### Finding the share of B replaced by Al at which BN (zinc blende) reaches the wanted lattice parameter a

The task is to find the share of B replaced by Al giving BN (zinc blende) a lattice parameter a of 4.322 Å, to within 0.040 Å. Runs are done with revPBE in ABINIT. The available settings are limited to 0, 25, 75 and 100 %.

At 75 %, the first run gives 4.224 Å. The value is too low, but a single run cannot tell which way to move. At 100 % we get 4.408 Å. The target of 4.322 Å lies between the results for 75 % and 100 %, which are neighbouring settings, but neither result is within tolerance. The closest is 100 %, with 4.408 Å. A straight line between the two results reaches the target at about 88 %.